### The maximum zone-centre phonon frequency without LO shift of crystals that contain mercury: a targeted search

Aim of this experiment: find, among 10 crystals that contain mercury, one with a maximum zone-centre phonon frequency without LO shift of 323 cm⁻¹ (tolerance 4 cm⁻¹). Method: PET-OMat-S+D3(BJ) in UPET, one candidate after the other.

For each candidate, the volume per atom is known from previous calculations, as listed here.

| candidate | volume per atom (Å³) |
|---|---|
| CdHgBr2Cl2 (P2_1/m) | 27.95 |
| HgTe (P3_221) | 30.44 |
| Hg4Te2SeS (Pm) | 31.42 |
| ZnCdHgSe3 (P3m1) | 26.89 |
| CdHgCl4 (P-4m2) | 26.28 |
| HgS (P3_221) | 23.69 |
| HgSe (P3_221) | 25.90 |
| Cd2HgCl6 (C2/m) | 25.54 |
| CsHgSb (P6_3/mmc) | 40.24 |
| Zn2Hg3Te4Se (Cm) | 30.98 |

The choice is guided by earlier results for crystals that contain mercury. In those, crystals with a larger volume per atom mostly show a lower maximum zone-centre phonon frequency without LO shift. The first candidate is CdHgCl4. Its maximum zone-centre phonon frequency without LO shift comes out as 260 cm⁻¹. We are below the target and go to a smaller volume per atom: the calculation for HgS, with a volume per atom of 23.69 Å³, yields 320 cm⁻¹. Hence this crystal is the one we set out to find, and the search ends.